## Candidates from crystals that contain zirconium with a prescribed formation energy

We sought, among 10 crystals that contain zirconium, a crystal with a formation energy of −2.57 eV/atom, within 0.10 eV/atom. The formation energy was calculated for one candidate at a time with PBEsol in VASP. For reference, the values of mean nearest-neighbour distance obtained in earlier calculations are summarised below for all candidates.

| candidate | structure | mean nearest-neighbour distance (Å) |
|---|---|---|
| ZrTa2Nb2N5 | R-3m | 2.192 |
| ZrZnNi4 | F-43m | 2.489 |
| NaScZr2O6 | P4/mmm | 2.173 |
| Zr6ZnPt | Pm-3 | 2.762 |
| Zr2HfGeO8 | Pmmm | 2.014 |
| ZrHfTaSi | Pm | 2.670 |
| ZrHfPb2O6 | I4/m | 2.184 |
| Zr2Ta5NbSi4 | Cmm2 | 2.622 |
| ZrCo6Si6 | P6/mmm | 2.351 |
| Zr3PbO4F6 | Fm-3m | 2.179 |

For crystals that contain zirconium, earlier calculations indicate that the formation energy is mostly higher where the mean nearest-neighbour distance is larger. This relation informed the order in which candidates were examined.

The calculation for ZrCo6Si6, the first candidate, gives −0.69 eV/atom. This is too high, so a crystal with a smaller mean nearest-neighbour distance was chosen next: Zr2HfGeO8, with a mean nearest-neighbour distance of 2.014 Å. It gives −3.03 eV/atom. Being below the target, this result points to a larger mean nearest-neighbour distance. Zr3PbO4F6, with 2.179 Å, was therefore calculated next and gives −3.42 eV/atom. The calculation for Zr3PbO4F6 runs counter to the rule of thumb, indicating that factors other than the mean nearest-neighbour distance also play a role. Being below the target, this result points to a larger mean nearest-neighbour distance. ZrTa2Nb2N5, with 2.192 Å, was therefore calculated next and gives −1.32 eV/atom. As the result exceeds the target, we turned to ZrHfPb2O6, whose mean nearest-neighbour distance is smaller (2.184 Å). The calculated value is −2.61 eV/atom. This is the crystal sought, identified after five runs.